Calculations with LDA in SIESTA 5.4.2 were used to determine at which share of Cl replaced by Br the Debye temperature of CuCl (zinc blende) came to 168.4 K, within 0.8 K. Only the settings 0, 25, 50, 75 and 100 % were available for the runs.

At 50 %, the first run gave 177.9 K. The value was too high. Since one run alone did not show which way to go, a second run followed at 75 %, giving 169.9 K.

The change had been in the right direction but too small, so 100 % was tried next and gave 165.7 K. For 75 % and 100 %, two neighbouring settings, the results enclosed the target of 168.4 K without either coming within the tolerance. I therefore recorded 75 % as the closest, with 169.9 K. Along a straight line between the two results, the target was reached at about 84 %.